This section asks one question. What strain along [11-20] under uniaxial stress gives GaInCuO4 (R3m) a uniaxial stress of 1.1 GPa, within 0.1 GPa? Runs with PET-OMat-S in UPET settle it. The available settings are -1.5, -0.75, +0.75 and +1.5 %. No others can be used.

The first run, at +0.75 %, gives 0.6 GPa.

A value that is too low calls for a change of setting. Since more stretching needs more tensile stress, the change went toward +1.5 %. This gave 1.1 GPa. This is close enough to the target of 1.1 GPa. The search stops here.